### Finding the biaxial strain in the (001) plane that gives Ga4As3P (Amm2) a chosen strain normal to the plane

Here we look for the biaxial strain in the (001) plane at which the strain normal to the plane of Ga4As3P (Amm2) equals 2.807 %, within 0.300 %, based on PBEsol calculations in the unnamed code. Runs are available only at the following settings: -3, -1.5, +1.5 and +3 %.

The first calculation is done at -1.5 % and comes out at 1.336 %. At this point the value is too low. We know that a crystal that is stretched in a plane usually gets thinner across it. Following that, the next choice is -3 %, and the result is 2.644 %. That falls within the tolerance, which completes the search in two runs.